We search 11 crystals of space group Cm for a refractive index of 1.60, within 0.03. One candidate is calculated at a time, with PBEsol in VASP. Below is the band gap for each candidate. These values come from earlier calculations.

```
candidate      band gap (eV)
Na4SiGeO6                3.3
MgVAsO6                  2.2
Zn5SeS4                  1.8
Al4GaAsP4                1.4
MgZnS2                   2.7
CaMg2ZnCd2Se6            1.4
Mg2TeSe                  2.0
Sc2TiSnO7                4.1
Be6TeS5                  2.2
HfCd2SiO6                1.9
Mg3ZnCd2Te6              1.3
```

The search relies on a rule for crystals of space group Cm. From earlier results, those with a larger band gap mostly show a lower refractive index.

1. The first candidate is CaMg2ZnCd2Se6. Its refractive index comes out as 2.41.
2. The result is above the target. Next is Na4SiGeO6, whose band gap is larger, at 3.3 eV. It gives 1.61.

This crystal meets the target of 1.60. The search ends here.